Task: find which of 8 crystals that contain zinc has a longitudinal speed of sound of 4.82 km/s, within 0.10 km/s. Longitudinal speed of sound is calculated one candidate at a time with PBEsol in the unnamed plane-wave code.

Earlier calculations provide the following mean nearest-neighbour distances for the candidates.

| candidate | structure | mean nearest-neighbour distance (Å) |
|---|---|---|
| ZnSiO3 | R3c | 1.821 |
| MgZn4Te5 | I-4m2 | 2.647 |
| Zn2Cd4Te3S3 | C2 | 2.507 |
| Ta2Zn3CdN6 | C2 | 1.993 |
| ZnCd2HgSe4 | Cm | 2.537 |
| ZnCu2SnSe2S2 | Fmm2 | 2.331 |
| Zn2SiGeP4 | I-4 | 2.288 |
| Zn4CdTeSe4 | Imm2 | 2.487 |

Earlier results for crystals that contain zinc mostly pair a larger mean nearest-neighbour distance with a lower longitudinal speed of sound. The next candidate is chosen on that basis. The first candidate is Zn2Cd4Te3S3, with a longitudinal speed of sound of 3.78 km/s. ZnCu2SnSe2S2 follows, chosen for its smaller mean nearest-neighbour distance of 2.331 Å. Result: 4.56 km/s. From a straight line through the last two points, the target lies at a mean nearest-neighbour distance of roughly 2.272 Å. Zn2SiGeP4, with 2.288 Å, comes closest and gives 6.42 km/s. The search rule, applied to the data collected, narrows the required mean nearest-neighbour distance to between 2.288 Å and 2.331 Å. None of the candidates still untested lies inside these limits. ZnCu2SnSe2S2 came closest, with 4.56 km/s. The search is therefore stopped without a crystal that meets the target of 4.82 km/s.